A search through crystals that contain iridium for a given density of states near the Fermi level

Which of 9 crystals that contain iridium has a density of states near the Fermi level of 1.533 states/eV per atom, within 0.040 states/eV per atom? We calculate the density of states near the Fermi level for one candidate at a time. Each run uses PW91 in VASP. The atomic positions and cells had already been relaxed with PBEsol.

The table below lists the candidates with their known mean atomic mass.

```
candidate  structure  mean atomic mass (u)
Ni5Ir3          Cmm2                   109
Pd3Ir         P2_1/m                   128
CuAgIr          P3m1                   121
CaIrO3          Cmcm                    56
Ir2Pb2O5      P4/mmm                    98
Co5Ir3          Cmm2                   109
Cu3Ir           Cmmm                    96
V2Cu3Ir3       P-4m2                   109
Cu5Ir3          Cmm2                   112
```

The choice is guided by earlier results for crystals that contain iridium. In those, the mean atomic mass and the density of states near the Fermi level mostly increase together. A higher mean atomic mass therefore points to a higher density of states near the Fermi level. CuAgIr is calculated first. Its density of states near the Fermi level is 0.737 states/eV per atom. The last result is too low. We therefore try Pd3Ir, whose mean atomic mass of 128 u is higher. This gives 1.546 states/eV per atom. The tolerance is met. We have found the crystal we were looking for.